Among 9 crystals that contain zinc, we search for one with an effective electron mass of 0.064 mₑ within 0.008 mₑ, calculating each candidate separately with WC in SIESTA.

The table below lists the band gap of every candidate, taken from earlier calculations.

```
candidate,structure,band gap (eV)
MgZn3O4,Amm2,1.38
Zn2Al3GaO8,R-3m,3.57
ZnSe,zinc blende,1.33
Mg2ZnCdSeS3,Cm,2.09
MgZnTeSe,Pmm2,1.31
Zn2Cd2Te3Se,Pmm2,0.68
Zn2SiSnN4,Pc,1.35
Zn2Al3InO8,R-3m,2.76
MgZn2Si3N6,P31m,0.99
```

Among crystals that contain zinc, a larger band gap has mostly come with a larger effective electron mass in earlier results. The search used this to decide which candidate to try.

We start with Zn2SiSnN4, which gives an effective electron mass of 0.184 mₑ. This is too high, so a crystal with a smaller band gap is next: Zn2Cd2Te3Se, whose band gap is 0.68 eV. It gives 0.067 mₑ. This crystal meets the target within the tolerance, which ended the search after two runs.